We want to find the strain along [001] under uniaxial stress at which the minimum direct gap of MgZn5S6 (Cm) reaches 2.167 eV, within 0.005 eV. To answer this, we run calculations with PBE in GPAW. The calculations are possible at 0, +1, +2 and +3 % and at no other setting.

We start at 0 % and obtain 2.198 eV.

I start at one end of the range, and the result is too high. This leaves settings on one side only. With +2 %, the value becomes 2.130 eV.

Drawing a straight line through the last two results, we place the target at about +0.9 %. At +1 %, the nearest setting we can use, the result is 2.165 eV.

This meets the target of 2.167 eV within the tolerance, and the search finishes after three runs.

Here are all the runs described above, listed from first to last:

| strain (%) | minimum direct gap (eV) |
|---|---|
| 0 | 2.198 |
| 2 | 2.130 |
| 1 | 2.165 |